Searching crystals that contain silicon for a target effective hole mass

Among 12 crystals that contain silicon, I look for an effective hole mass of 0.62 mₑ within 0.04 mₑ. Each candidate is calculated in turn with r2SCAN+D3(BJ) in the unnamed plane-wave code. Earlier calculations give the band gap for each candidate, as summarised below.

```
candidate,structure,band gap (eV)
SiBiTe3,R-3,1.1
SiTeS,Ima2,1.3
Si3GeS8,I-42m,1.6
Cd2SiGeN4,I-4,1.8
Th2SiGeO8,I-4m2,5.2
ScSiTe3,P-31m,0.8
TiCd2SiO6,Fm-3m,1.2
SiGeSn2O8,P2/m,2.4
Zn2SiO4,Pbam,3.2
ZnAl2SiO6,I4/m,2.6
ScSiSe3,R-3,1.5
ZnAg2SiS4,Pmn2_1,1.9
```

In earlier results for crystals that contain silicon, candidates with a larger band gap mostly showed a larger effective hole mass. I choose the next candidate accordingly. A first calculation for Th2SiGeO8 yields 1.41 mₑ. The result exceeds the target. I therefore choose Zn2SiO4, whose band gap is smaller at 3.2 eV, and obtain 1.18 mₑ. Since the value is too high, the next candidate should have a smaller band gap. I take Cd2SiGeN4 (1.8 eV), which yields 1.09 mₑ. With the result above the target, I move to ScSiTe3, whose band gap of 0.8 eV is smaller. The calculation gives 0.30 mₑ. From a linear estimate based on the last two results, I expect the target near a band gap of 1.2 eV. The nearest remaining candidate is TiCd2SiO6, at 1.2 eV, which yields 1.37 mₑ. Drawing a straight line through the two most recent results, I place the target at a band gap of about 0.9 eV. Among those left, SiBiTe3 (1.1 eV) lies nearest and gives 0.61 mₑ. I therefore take this crystal as the one I was looking for, since its result meets the target within the tolerance. In total I made six runs.